Target: a shear modulus of 127 GPa, with a tolerance of 4 GPa, from a pool of 12 crystals of four elements. We calculate candidates one by one with PBE in the unnamed code. Here is the mean nearest-neighbour distance of each candidate, as found in earlier calculations.

| candidate | structure | mean nearest-neighbour distance (Å) |
|---|---|---|
| HfSi2SnO8 | Cmmm | 1.8573 |
| CaCdPF | P4/nmm | 2.5493 |
| ScAlCu2O4 | P-3m1 | 1.9004 |
| ZnCdGeO4 | Pmma | 1.9747 |
| CaMg2AsN | C2/m | 2.2550 |
| Y2Sc3AlN6 | C2 | 2.1775 |
| In4SbAsP2 | R3m | 2.6332 |
| HfAl2SnO6 | P4/mmm | 1.9962 |
| K2TaAsO6 | Fm-3m | 2.0683 |
| Cs3KPt2C4 | P3m1 | 2.2281 |
| Ga4In2As3P3 | Cm | 2.4510 |
| CdPb2TeSe2 | Immm | 3.0231 |

In earlier results for crystals of four elements, the shear modulus was mostly lower where the mean nearest-neighbour distance was larger. This tells us which candidate to try next.

The first candidate is Ga4In2As3P3, and its shear modulus comes out as 38 GPa.

Too low. We move to a smaller mean nearest-neighbour distance and take HfSi2SnO8, with 1.8573 Å, which gives 125 GPa.

That matches the target 127 GPa within the tolerance, so this is the crystal we wanted.